Finding a target density of states near the Fermi level in crystals of the WC type

The task is to find, among 8 crystals of the WC type, a crystal with a density of states near the Fermi level of 0.260 states/eV per atom, give or take 0.010 states/eV per atom. We compute the candidates one by one with WC in Elk. All crystal structures had been relaxed with PBEsol before these calculations. The mean atomic mass of each candidate is already known:

```
candidate	mean atomic mass (u)
AlP	28.98
WP	107.41
NbP	61.94
MoN	54.98
SiC	20.05
MoP	63.46
TiTa	114.41
NbN	53.46
```

Earlier results show a trend for crystals of the WC type. A higher mean atomic mass usually comes with a higher density of states near the Fermi level. We choose candidates with this in mind.

First candidate: NbN, with 0.118 states/eV per atom. Since the result is too low, the next candidate has a higher mean atomic mass: MoP, at 63.46 u, giving 0.385 states/eV per atom. Fitting a straight line to the last two results points to about 58.78 u in mean atomic mass. Among those left, NbP is nearest with 61.94 u. Its result is 0.256 states/eV per atom. This is the crystal we wanted. We stop here.